## Screening crystals of three elements for a target effective hole mass

Among 11 crystals of three elements, I am looking for one with an effective hole mass of 0.173 mₑ, within 0.040 mₑ. I calculate the effective hole mass one candidate at a time with PBEsol in VASP.

Before choosing, I collected the band gap of each candidate from earlier calculations, as shown in the following table.

```
candidate  structure  band gap (eV)
ZrGe5N8         R-3m          0.833
LaYSe3          P3m1          1.510
Na3AuO         Pm-3m          0.988
AlBN2           R-3m          2.664
ZnCS3           R-3c          0.464
CaZnO2          Cmmm          1.696
Ge4SnC          P2_1          0.453
SiPbS4           I-4          0.848
CsInSe3       P2_1/c          1.321
BeSiAs2        I-42d          0.897
BiAsO4        I4_1/a          2.786
```

Earlier results for crystals of three elements indicate that the effective hole mass tends to be larger when the band gap is larger, so I chose candidates with this in mind. The first calculation, for Na3AuO, gives 0.611 mₑ. Since the result is too high, I moved to ZnCS3, whose band gap is smaller at 0.464 eV. The result is 0.740 mₑ. The result for ZnCS3 moved away from the target, against the rule of thumb, so the band gap is not all that counts. I continue the search. Since the result is too high, I moved to Ge4SnC, whose band gap is smaller at 0.453 eV. The result is 0.158 mₑ. This crystal is the one that matches the target of 0.173 mₑ, so the search is complete.